Selecting from crystals of three elements by shear modulus

The question is which of 12 crystals of three elements has a shear modulus of 37.60 GPa to within 2.00 GPa. The shear modulus is obtained candidate by candidate from PBEsol calculations in VASP 6.6.1. We begin from the mean nearest-neighbour distances obtained in earlier calculations, shown for each candidate in the table that follows.

| candidate | mean nearest-neighbour distance (Å) |
|---|---|
| Sn2SO3 (R-3m) | 2.18 |
| MgGeSe3 (R-3) | 2.57 |
| CaFeH3 (cubic perovskite) | 1.88 |
| RbCoF3 (cubic perovskite) | 2.21 |
| YCdPb (half-Heusler) | 3.01 |
| ZnBeS2 (I-42d) | 2.16 |
| Ba2ZrO4 (I4/mmm) | 2.25 |
| SrCd2P2 (P-3m1) | 2.71 |
| ZrTiSi (P4/nmm) | 2.69 |
| HgPb3F8 (Pm-3m) | 2.47 |
| HgPb3S4 (Pm-3m) | 2.90 |
| ZrTeO4 (Cmmm) | 2.11 |

Earlier results for crystals of three elements show that those with a larger mean nearest-neighbour distance mostly have a lower shear modulus, and we use this to guide the choice of the next candidate.

Beginning with HgPb3S4, we find a shear modulus of 26.94 GPa. Since the result is below the target, we turn to a crystal with a smaller mean nearest-neighbour distance, namely SrCd2P2 (2.71 Å). It gives 37.56 GPa. This crystal satisfies the target of 37.60 GPa, which ends the search.